Goal: a density of 6.904 g/cm³ for TiNiSn (half-Heusler), within 0.010 g/cm³, by adjusting the biaxial strain in the (001) plane. Calculations: PBE, VASP. The only settings available for runs are 0, +0.75, +1.5 and +2.25 %.

I started at 0 %, which gives 7.108 g/cm³.

The result so far is too high. Since stretching a crystal usually lowers its density, I moved to +0.75 %, which gives 7.038 g/cm³.

A straight line through the last two runs reaches the target at about +2.19 %. The nearest setting available is +2.25 %, which gives 6.899 g/cm³.

The target of 6.904 g/cm³ is met within the tolerance, and the search stops.